For ScAlN2 (R-3m), which strain along [11-20] under uniaxial stress gives a maximum zone-centre phonon frequency without LO shift of 671.27 cm⁻¹, to within 0.50 cm⁻¹? Calculations with PBEsol, run in the unnamed plane-wave code, will tell us. The runs are restricted to 0, +1, +2 and +3 %, and no other settings can be used.

We start at 0 %, which gives 681.31 cm⁻¹. At the extreme setting the value is too high. With no setting further out to try, the search has to continue on the opposite side, and +1 % is the next candidate. Its result is 677.09 cm⁻¹.

A straight line through the last two runs reaches the target at about +2.4 %. The nearest available setting is +2 %, which gives 673.73 cm⁻¹. From a straight line through the two most recent points, the target lies near +2.7 %. At +3 %, the nearest available setting, the result is 671.09 cm⁻¹. As this falls within the tolerance, we stop the search, having made four runs in total.